The task is to find, among 13 crystals that contain barium, a crystal whose elastic constant C33 is 149.72 GPa to within 7.00 GPa. I run MACE-MPA-0 calculations in MACE 0.3.16 for one candidate after another.

Earlier calculations give the formation energy of each candidate, listed in the table below.

```
candidate	structure	formation energy (eV/atom)
BaNi2AsP	I4mm	-0.726
BaGe5	P6/mmm	-0.156
BaO2	I4/mmm	-2.036
Ba2GeSnO6	P4/mmm	-2.263
BaCaGe2O6	P4/mmm	-2.261
BaCa2PbSe	P4/mmm	-0.898
BaPbO2	R-3m	-1.556
Ba3Bi2O6	I4/mmm	-2.143
BaMgC2O6	R-3m	-2.329
Ba2O3	I4_1md	-2.188
BaCdPt	P-6m2	-0.574
BaCaAl4Si2Pb2	P3m1	-0.157
BaCu2GeO4	P-3m1	-1.129
```

Earlier results for crystals that contain barium show that those with a higher formation energy mostly have a lower elastic constant C33. I use this to guide my choice.

I start with BaNi2AsP, whose elastic constant C33 comes out as 89.48 GPa.

The value falls short of the target, so I move to BaPbO2, whose formation energy of −1.556 eV/atom is lower. The calculation gives 126.73 GPa.

A linear estimate based on the last two results points to a formation energy of about −2.068 eV/atom. With −2.036 eV/atom, BaO2 is the closest candidate left. It gives 151.79 GPa.

That matches the target of 149.72 GPa, and I stop after three runs.